A survey of films that contain niobium for a target density of states near the Fermi level

To identify, among 12 films that contain niobium, a crystal with a density of states near the Fermi level of 0.971 states/eV per atom to within 0.030 states/eV per atom, PBE calculations in the unnamed code are carried out for one candidate after another.

The table below lists the mean nearest-neighbour distance of each candidate, taken from calculations carried out previously.

```
candidate	crystal structure	film	mean nearest-neighbour distance (Å)
TiNbO4(100)	P-42_1m	4.8 Å	1.882
TiNbGe4(010)	Amm2	5.6 Å	2.623
Ta2Nb3N5(11-20)	–	8 Å, Ta at the surface	2.107
Nb2CN(100)	Imm2	9.0 Å	2.152
NbMnGe4(100)	C2/m	8.4 Å	2.636
Ti5Nb(010)	Cm	4.3 Å	2.672
ZrNbN2(11-20)	P-6m2	7.7 Å	2.130
YNbBe2Si2(11-20)	P-3m1	5.6 Å	2.405
NbMo(010)	Cmmm	4.6 Å	2.613
ScNbSi2(010)	Pmc2_1	5.2 Å	2.533
Ta4NbC5(100)	C2/m	13.7 Å	2.140
Nb3CN2(11-20)	P-6m2	6.0 Å	2.111
```

The choice is guided by earlier results for films that contain niobium, in which the density of states near the Fermi level is mostly higher where the mean nearest-neighbour distance is larger.

For Nb3CN2(11-20), the first crystal calculated, the density of states near the Fermi level is 0.613 states/eV per atom.

Being too low, the result points towards a larger mean nearest-neighbour distance. The choice falls on YNbBe2Si2(11-20) (2.405 Å), which gives 0.578 states/eV per atom.

That YNbBe2Si2(11-20) moves the result away from the target indicates that the mean nearest-neighbour distance is only a partial guide. The search is continued. The next candidate, Ti5Nb(010), has a larger mean nearest-neighbour distance, namely 2.672 Å, since the last result was too low. Its value is 1.843 states/eV per atom.

A linear estimate places the target at a mean nearest-neighbour distance of about 2.488 Å, and the remaining candidate nearest to it is ScNbSi2(010), whose mean nearest-neighbour distance is 2.533 Å. Its result is 0.954 states/eV per atom.

This is the crystal that was looked for, and no further candidates need be examined.